# Selecting from point defects in crystals that contain sodium by defect formation energy

Among 9 point defects in crystals that contain sodium, we look for a defect formation energy of −1.5 eV, allowing 0.2 eV. Candidates are calculated one after another with SevenNet-l3i5+D3(BJ) in SevenNet.

We start from the maximum shift of a host atom of the candidates, as found in earlier calculations.

```
candidate   crystal structure                                                                   defect  max. shift of a host atom (Å)
KNaI2                    R-3m                                              K vacancy, cell of 27 atoms                           0.08
NaLiY2Se4                C2/m                                         Y interstitial, cell of 33 atoms                           3.57
Na2HgO2                I4/mmm                                      Na-on-Hg antisite, cell of 25 atoms                           0.11
NaPdPSe4               I4/mcm                                       P-on-Pd antisite, cell of 28 atoms                           0.07
NaAs3H2O9                 P-1                                O vacancy (site 4 of 9), cell of 29 atoms                           0.32
NaLiTaNbO6                 R3                                        Li interstitial, cell of 41 atoms                           0.44
NaH                    I4/mmm  O interstitial, +1% biaxial strain in the (001) plane, cell of 33 atoms                           1.00
NaLiNb2O6                  R3                                        Li interstitial, cell of 41 atoms                           0.41
NaNO2                    Imm2                                             Na vacancy, cell of 31 atoms                           0.36
```

Since earlier results for point defects in crystals that contain sodium mostly pair a larger maximum shift of a host atom with a lower defect formation energy, we choose candidates accordingly.

Our first calculation, for the O interstitial in NaH, yields −3.3 eV. Since the value falls short, we try the Na-on-Hg antisite in Na2HgO2, whose maximum shift of a host atom is smaller at 0.11 Å. It gives 0.2 eV. By a linear estimate the target lies at a maximum shift of a host atom of about 0.54 Å. The Li interstitial in NaLiTaNbO6 (0.44 Å) is the nearest candidate left and gives −1.4 eV. The calculation for the Li interstitial in NaLiTaNbO6 gives −1.4 eV and meets the target, so the search ends after three runs.